### Band gap of Zn4SeS3 (Cm) as a function of share of Zn replaced by Cd

At which share of Zn replaced by Cd does the band gap of Zn4SeS3 (Cm) reach 3.2 eV, within 0.1 eV? GLLB-SC calculations in GPAW are used to find out. Crystal structures were taken from earlier PBEsol relaxations. Runs are available only at 0, 25, 50, 75 and 100 %.

At 50 %, the starting point, the result is 2.3 eV. The value falls short of the target. With a single point the direction is unknown, so the next run is at 100 %, giving 2.1 eV. That moved away from the target. The search turns to the other side, at 25 %, giving 2.9 eV. The last step went the right way but not far enough, so the next run is at 0 %. It gives 3.2 eV. This is within the tolerance, and the search ends.